At which strain along [110] under uniaxial stress does the transverse strain of AlNi (CsCl type) reach 0.6 %, within 0.1 %? I answer this with LDA calculations in VASP. Available settings: -2, -1, +1 and +2 %. Calculations at other settings are not possible.

Starting at -1 %, I get 0.3 %. My current result is too low, and a crystal that is stretched in one direction usually shrinks across it. I therefore chose -2 % and obtained 0.6 %. This result lies within the tolerance of the target, and I stop after two runs.